A search through crystals that contain phosphorus for a wanted band gap

In this section I try to find which of 9 crystals that contain phosphorus has a band gap of 1.63 eV to within 0.07 eV, calculating the band gap of one candidate after another with B3LYP in the unnamed code. The crystal structures used here had already been relaxed with PBE before these calculations were carried out.

For each candidate, the mean atomic mass is already known, as shown in the table below.

```json
[
  {"candidate": "In5AsP4", "structure": "R3m", "mean atomic mass (u)": 77.29},
  {"candidate": "Ga5AsP4", "structure": "R3m", "mean atomic mass (u)": 54.74},
  {"candidate": "Al3In3Sb2AsP3", "structure": "P31m", "mean atomic mass (u)": 69.73},
  {"candidate": "AlGa2In2As2P3", "structure": "Cm", "mean atomic mass (u)": 63.88},
  {"candidate": "Al5AsP4", "structure": "R3m", "mean atomic mass (u)": 33.37},
  {"candidate": "Ga2In3As2P3", "structure": "Cm", "mean atomic mass (u)": 72.67},
  {"candidate": "Al3Ga2As2P3", "structure": "Cm", "mean atomic mass (u)": 46.32},
  {"candidate": "CoP2", "structure": "P2_1/c", "mean atomic mass (u)": 40.29},
  {"candidate": "Al2AsP", "structure": "P-4m2", "mean atomic mass (u)": 39.96}
]
```

Previous results for crystals that contain phosphorus reveal a tendency for a higher mean atomic mass to accompany a smaller band gap, and the candidates were chosen with this in mind.

The first calculation was done for Al3Ga2As2P3, and the result is 2.83 eV. As this is too high, a crystal with a higher mean atomic mass was needed, so Ga2In3As2P3 (mean atomic mass of 72.67 u) came next and gave 1.09 eV. The last two results give a straight line that reaches the target at a mean atomic mass of roughly 64.49 u, and AlGa2In2As2P3, whose mean atomic mass of 63.88 u is nearest among those left, gives 1.67 eV. As this falls within the allowed deviation from 1.63 eV, this crystal is the one that was sought, and the search stopped here.